The aim was a distance to the site's neighbours of 2.1471 Å for Ti5C2N3 (C2/m), to within 0.0020 Å, by adjusting the share of N replaced by B. The calculations used PBE in the unnamed plane-wave code. Runs are possible at 0, 4.76, 11.11 and 16.67 % and at no other settings.

At 16.67 %, the calculation gives 2.1791 Å.
An extreme setting was used first, and the value it produced is too high. The remaining options are all on one side, so the next run is at 4.76 %, with the result 2.1693 Å.
That moved toward the target without reaching it. Continuing in the same direction to 0 % gave 2.1480 Å.
That is close enough to the target of 2.1471 Å, and the search concludes after three runs.